The question is at which pressure the mean nearest-neighbour distance of YScAl2N4 (Cmmm) reaches 2.1555 Å, within 0.0030 Å. Calculations with PET-MAD-S 1.6 in UPET answer it. Calculations can be performed at 0, 4, 8, 12 and 16 GPa and at no other setting.

The search starts at 4 GPa. The result is 2.1820 Å.
Status: the value is too high. Known relation: pressure usually brings the atoms closer together. Next setting: 12 GPa. Result: 2.1570 Å.
The condition is fulfilled. No further runs are needed.